The aim is to find, among 9 sheets that contain sulfur, one with an electron affinity of 5.44 eV to within 0.08 eV. Each candidate was calculated in turn with LDA in GPAW 26.7.0. The geometries used here come from an earlier relaxation with r2SCAN+D3(BJ).

From earlier calculations, the candidates have the following band gaps:

```
candidate	form	band gap (eV)
HfTiS4	2 layers	0.380
Hf2Se3S	single layer	0.549
TiSn3SeS7	single layer	0.413
GaS	2 layers	1.991
SiS	single layer	0.166
As2S3	2 layers	1.934
SrBiS2F	single layer	0.739
HfSnS4	single layer	0.212
Sn3Se4S2	2 layers	0.701
```

For sheets that contain sulfur, earlier results show that a larger band gap mostly goes with a smaller electron affinity. The choice of candidate follows this. The first candidate is TiSn3SeS7, with an electron affinity of 6.22 eV. The value is too high, so the next candidate, SrBiS2F, has a larger band gap (0.739 eV). It yields 4.68 eV. Linearly, the target should lie at a band gap of about 0.578 eV. The nearest remaining crystal is Hf2Se3S (0.549 eV), which gives 5.32 eV. The search ends without a match. Judging by the results so far and the rule that guided the search, the crystal sought should have a band gap between 0.413 eV and 0.549 eV, but none of the untried candidates falls within that range. The closest result was that of Hf2Se3S, at 5.32 eV.